This section describes a search among 14 films with (11-20) faces for one whose ionisation energy equals 5.388 eV, within 0.070 eV. Each candidate is calculated individually with LDA in GPAW. The band gap of each candidate is known from earlier calculations and is listed below.

| candidate | crystal structure | film | band gap (eV) |
|---|---|---|---|
| AlP(11-20) | wurtzite | 5.8 Å | 1.2 |
| GaInSbAs(11-20) | P3m1 | 4.3 Å | 1.3 |
| Cd2TeS(11-20) | P3m1 | 4.3 Å | 2.2 |
| SiGe3(11-20) | R3m | 7.9 Å, H-capped | 1.1 |
| NaLuS2(11-20) | R-3m | 3.8 Å | 2.9 |
| AlInO3(11-20) | R3c | 7.7 Å | 1.8 |
| Zn4SeS3(11-20) | P3m1 | 7.6 Å | 2.5 |
| TlBiTeSe(11-20) | R3m | 8.7 Å | 0.7 |
| Zn2SeS(11-20) | P3m1 | 5.8 Å | 2.4 |
| Zn2AsBr(11-20) | R3m | 4.0 Å | 2.3 |
| GaInSb2(11-20) | P3m1 | 4.4 Å | 1.2 |
| BaCa2Sb2(11-20) | P-3m1 | 5.1 Å | 1.2 |
| LiBSe2(11-20) | P3m1 | 7.0 Å | 1.3 |
| AlBAs2(11-20) | R3m | 9.1 Å | 0.3 |

For films with (11-20) faces, previous results indicate that the ionisation energy is mostly higher where the band gap is larger. The next candidate is chosen on this basis. The search begins with AlBAs2(11-20). Its ionisation energy is calculated to be 5.095 eV. As the result is too low, a candidate with a larger band gap is taken next. For TlBiTeSe(11-20) (0.7 eV), the calculation gives 4.783 eV. The result for TlBiTeSe(11-20) moved away from the target, contrary to the rule of thumb, which shows that the band gap is not the only factor. The search continues. Being below the target, this result points to a crystal with a larger band gap. GaInSbAs(11-20), whose band gap is 1.3 eV, gives 5.402 eV. The value agrees with the target of 5.388 eV within the tolerance, so this crystal is the one being looked for.